This brief searches 10 crystals of four elements for one whose maximum zone-centre phonon frequency without LO shift is 615.38 cm⁻¹, to within 20.00 cm⁻¹. Each candidate is calculated in turn with SevenNet-0, using SevenNet.

Earlier calculations give the mean nearest-neighbour distance for every candidate, as shown in the table.

```
candidate           mean nearest-neighbour distance (Å)
HfTi2VO8 (Cmm2)                                    1.94
InAgSn2O6 (I-42m)                                  2.14
TiZnCu2Se4 (I-42m)                                 2.44
TiGe2SnO8 (Cmmm)                                   1.94
Cd7Te4Se2S (Cm)                                    2.71
NiPtSiGe (Pm)                                      2.39
Si5Ge3SnC3 (Cm)                                    2.05
MgHfZnSe4 (C2/m)                                   2.53
HfSiSn2O8 (P3m1)                                   1.80
Y3Sc2GaN6 (Cm)                                     2.25
```

Among crystals of four elements, a larger mean nearest-neighbour distance mostly goes with a lower maximum zone-centre phonon frequency without LO shift, according to earlier results. The search uses this to choose the next candidate. We start with TiZnCu2Se4, which gives 289.76 cm⁻¹. This is too low, so a crystal with a smaller mean nearest-neighbour distance is tried next: Si5Ge3SnC3, whose mean nearest-neighbour distance is 2.05 Å. It gives 725.71 cm⁻¹. A linear estimate based on the last two results points to a mean nearest-neighbour distance of about 2.15 Å, and InAgSn2O6, the nearest remaining candidate at 2.14 Å, yields 753.40 cm⁻¹. The rule of thumb did not hold for InAgSn2O6, whose result lies further from the target. The mean nearest-neighbour distance alone does not decide the outcome, and the search continues. To bring the value down, the search moves to a larger mean nearest-neighbour distance. With 2.25 Å, Y3Sc2GaN6 is chosen, and it gives 607.96 cm⁻¹. With this result, the search has found its crystal after four runs.